Which of 8 crystals that contain gallium has an effective electron mass of 0.285 mₑ, within 0.020 mₑ? Candidates are calculated one by one, using PBE in FLEUR MaX-R8.1. Structural relaxation was carried out separately, with PBEsol, prior to these calculations. The table below lists the minimum direct gap of every candidate, as obtained in earlier calculations.

```
candidate,structure,minimum direct gap (eV)
YGa2N3,P3m1,1.495
LaGaO3,cubic perovskite,3.666
SrGa2As2,P2_1/c,1.254
YGaP2,P3m1,1.172
AlGaSbP,Pmm2,0.401
GaN,wurtzite,1.950
GaN,zinc blende,1.780
SrLaGaO4,I4mm,3.580
```

Earlier results for crystals that contain gallium show that those with a larger minimum direct gap mostly have a larger effective electron mass. This guides the choice of candidates.

Starting with YGa2N3, the effective electron mass comes out at 0.164 mₑ. This is below the target, so a crystal with a larger minimum direct gap was chosen next: GaN (wurtzite), whose minimum direct gap is 1.950 eV. It gives 0.173 mₑ. The value falls short of the target. We therefore moved to SrLaGaO4, whose minimum direct gap is larger at 3.580 eV, and obtained 0.691 mₑ. Outcome: no match found. The guiding rule, taken together with the results so far, places the minimum direct gap of the required crystal between 1.950 eV and 3.580 eV. No untried candidate lies in that interval. Closest result recorded: GaN (wurtzite), with 0.173 mₑ.